Which biaxial strain in the (001) plane gives HfNb2Pb3O9 (Cmmm) a strain normal to the plane of 0.87 %? The tolerance is 0.20 %. Runs with r2SCAN in VASP settle this. Runs are available only at the following settings: -2.4, -1.2, +1.2 and +2.4 %.

The search starts at -2.4 %. The value there is 1.64 %.

The value so far is too high. It is known that a crystal that is stretched in a plane usually gets thinner across it. The next setting is chosen on the side this points to. That setting is -1.2 %. It gives 0.79 %.

This value counts as a match for the target of 0.87 %. The search ends here.

A value of exactly 0.87 % is expected near -1.31 %, by interpolation between the runs.